## In-plane stress of RbLaS2 (R-3m) as a function of biaxial strain in the (0001) plane

Here the in-plane stress of RbLaS2 (R-3m) should come out at 1.218 GPa, within 0.200 GPa. The unknown is the biaxial strain in the (0001) plane. We search for it with PET-OMat-S runs in UPET 0.3.1. We can only run the calculations at -2, -1, +1 and +2 %.

To begin, we take +1 %. This yields 0.796 GPa.

The current value is too low. It is known that more stretching needs more tensile stress. This points towards +2 %, which gives 1.560 GPa. Settings +1 % and +2 % sit next to each other. Their results lie either side of 1.218 GPa. Neither falls within the tolerance. The best available is +2 %, at 1.560 GPa. Drawing a line between the two results gives about +1.6 %.